**Tuning the density of ZrN (rock salt) by share of Zr replaced by Nb**

The question here concerns ZrN (rock salt): for what share of Zr replaced by Nb is its density equal to 7.560 g/cm³, within 0.050 g/cm³? I address it with PBE, as implemented in Quantum ESPRESSO 7.5. The available data are limited to the settings 0, 25, 50, 75 and 100 %.

The first run, at 0 %, gives 7.208 g/cm³. I began at one end of the range of settings, and the result there was too low. All remaining candidates lie on the opposite side, so the second run uses 25 %. It gives 7.449 g/cm³. The direction was right, the distance too small. Going on to 75 %, I find 7.962 g/cm³. The target thus lies between the results at 25 % and 75 %, so I tried 50 %, which lies between them. It gives 7.704 g/cm³. Between 25 % and 50 %, which are adjacent among the available settings, the result passes through 7.560 g/cm³, but neither setting gives a value within the tolerance. I therefore report 25 % as the closest, with 7.449 g/cm³. Linear interpolation places the target at about 36 %.